### Search over biaxial strain in the (010) plane for a target in-plane stress in TaPtTe5 (Cmcm)

Calculations with rev-vdW-DF2 in VASP determine at which biaxial strain in the (010) plane the in-plane stress of TaPtTe5 (Cmcm) comes to −4.88 GPa within 0.40 GPa. The available settings are limited to -3, -1.5, +1.5 and +3 %.

A first run at +3 % gives a value of 3.76 GPa.

So far the result is too high. From physics, more stretching needs more tensile stress. This points to +1.5 %, and the run gives 2.02 GPa.

The last two runs define a straight line that meets the target at about −4.4 %. We therefore calculate at −3 %, the nearest option, which gives −4.69 GPa.

This lies within the tolerance of the target, and the search ends here.

The table that follows gives each run described above, in chronological order.

| strain (%) | in-plane stress (GPa) |
|---|---|
| 3 | 3.76 |
| 1.5 | 2.02 |
| −3 | −4.69 |